At which share of Te replaced by S does the density of PbTe (rock salt) reach 7.809 g/cm³, within 0.030 g/cm³? Calculations with PET-OMAD-S in UPET answer this. The data set covers 0, 25, 50, 75 and 100 % and no other settings.

We start at 25 %. This gives 8.129 g/cm³. This is too high. One run does not show which way to go, so a second run is made at 75 %. It gives 7.792 g/cm³. This is close enough to 7.809 g/cm³. The search is complete. The runs can be interpolated. This puts exactly 7.809 g/cm³ at about 72.5 %.